This section determines, by HSE06+D3 calculations in VASP, the strain along [100] under uniaxial stress that brings the volume per atom of ZrS3 (P2_1/m) to 21.26 Å³ within 0.03 Å³. Calculations are available only at the following settings: -2, -1, 0, +1 and +2 %.

A first calculation at 0 % returns 21.07 Å³. The current result is too low, and stretching a crystal usually gives it more volume. The search therefore moves to +1 %. Result: 21.24 Å³. The result lies within the tolerance, so the search ends here.